For PbSb2O6 (P-31m), we look for the biaxial strain in the (0001) plane that brings the basal-plane lattice thermal conductivity at 300 K to 6.22 W/(m K), within 0.04 W/(m K). Each setting is calculated with PET-MAD-S 1.6, using UPET. Only the following settings can be run: -1, 0, +1 and +2 %.

The first run, at +2 %, gives 5.89 W/(m K). Next run: +1 %, which gives 6.23 W/(m K). It was chosen because the first run used a setting at one end of the range and gave too low a value, so all remaining candidates lie on one side.

With this, the target 6.22 W/(m K) is met within the tolerance. The search is complete. Between the runs, an interpolation puts the exact value of 6.22 W/(m K) at about +1.03 %.